To find at which strain along [001] under uniaxial stress the volume per atom of FeCo (Cmmm) comes to 10.95 Å³, within 0.01 Å³, we ran calculations with PBEsol in VASP 6.6.1. Only the settings 0, +0.75, +1.5 and +2.25 % can be used for the calculations.

At 0 %, the first calculation gives 10.88 Å³. With the result too low, the choice of the next setting follows from the fact that stretching a crystal usually gives it more volume. Running +0.75 % gives 10.92 Å³.

From the last two runs, a linear estimate places the target near +1.31 %. The run at +1.5 %, the nearest available setting, gives 10.95 Å³. That is within the accepted range of the target, so the search finishes here.